The biaxial strain in the (001) plane is sought at which the volume per atom of GaIn4Sb5 (Cm) comes to 35.932 Å³, to within 0.080 Å³. Runs use SevenNet-l3i5 with SevenNet 0.13.0. The entries for this crystal cover -2.4, -1.2, 0, +1.2 and +2.4 % and no other settings.

A first calculation at -1.2 % yields 34.793 Å³. The value so far is too low. Since stretching a crystal usually gives it more volume, the next run uses 0 %, which gives 35.189 Å³.

A linear estimate through the last two points gives about +2.3 %, so the next run is at +2.4 %. It yields 35.970 Å³. This value is close enough to 35.932 Å³, so no further runs are needed. Total: three runs.